The lattice parameter c of ZnHgS2 (R3m) as a function of share of Hg replaced by Mg

The question is at which share of Hg replaced by Mg the lattice parameter c of ZnHgS2 (R3m) reaches 19.1087 Å, within 0.0300 Å. Calculations with PBEsol in VASP 6.6.1 answer it. Calculations are available only at 0, 25, 50, 75 and 100 %, so the answer must be chosen from these settings.

At 75 %, the starting point, the result is 19.3139 Å. The value is too high so far, and the direction of change is not yet known, so 25 % is tried next. The result is 19.5840 Å.

With the previous step leading away from the target, a run on the opposite side at 100 % gives 19.1263 Å. This agrees with the target of 19.1087 Å within the tolerance, so the search ends after three runs.